We search for the pressure that brings the mean nearest-neighbour distance of MgMnSe2 (P-4m2) to 2.5463 Å ± 0.0010 Å. All runs use SevenNet-l3i5 in SevenNet. Only the settings 0, 0.5, 1 and 1.5 GPa can be used.

First run: 1 GPa, giving 2.5545 Å.
The last result is too high, and pressure usually brings the atoms closer together. The next setting is 1.5 GPa. It yields 2.5457 Å.
This lies within the tolerance. The search stops here, after two runs.